Candidates from a set of 13 crystals of three elements are calculated in turn, with PET-MAD-S 1.6 in UPET 0.3.1, until one has a density within 0.3 g/cm³ of 4.0 g/cm³.

Known values of mean atomic mass for the candidates are listed below.

<table>
<tr><th>candidate</th><th>mean atomic mass (u)</th></tr>
<tr><td>FeAsS (P2_1/c)</td><td>54</td></tr>
<tr><td>Al5In3As8 (P3m1)</td><td>67</td></tr>
<tr><td>TaNbO4 (Pmn2_1)</td><td>56</td></tr>
<tr><td>W3PN2 (R32)</td><td>102</td></tr>
<tr><td>Al4CuMo (I4/mmm)</td><td>45</td></tr>
<tr><td>KTaS3 (cubic perovskite)</td><td>63</td></tr>
<tr><td>FeNiB2 (Pmc2_1)</td><td>34</td></tr>
<tr><td>ScAlN2 (P-4m2)</td><td>25</td></tr>
<tr><td>Si7SnC8 (P3m1)</td><td>26</td></tr>
<tr><td>Li2CuSb (Heusler)</td><td>50</td></tr>
<tr><td>LiAu2Sb2 (I4/mmm)</td><td>129</td></tr>
<tr><td>Mn2WSn (Heusler)</td><td>103</td></tr>
<tr><td>ZrNbC (R3m)</td><td>65</td></tr>
</table>

For crystals of three elements, earlier results indicate that the density is mostly higher where the mean atomic mass is higher. This serves as a guide.

The search starts with Mn2WSn, which gives 12.4 g/cm³.

Since the value is too high, the search moves to a lower mean atomic mass. ScAlN2, with 25 u, gives 3.4 g/cm³.

Since the value is too low, the search moves to a higher mean atomic mass. Si7SnC8, with 26 u, gives 3.9 g/cm³.

The target was 4.0 g/cm³. This crystal meets it within the tolerance, so the search stops here.